Using GFN1-xTB in tblite, I search for the biaxial strain in the (001) plane at which the minimum direct gap of WMoSe2S2 (Pm) equals 1.11 eV, within 0.01 eV. For this question, I am limited to -1, 0, +1 and +2 %.

At 0 % the calculation gives 1.22 eV.

That is too high, and a single run does not tell me which way to go, so I make a second run at +1 %. It gives 1.11 eV. That is close enough to the target of 1.11 eV, and I stop after two runs.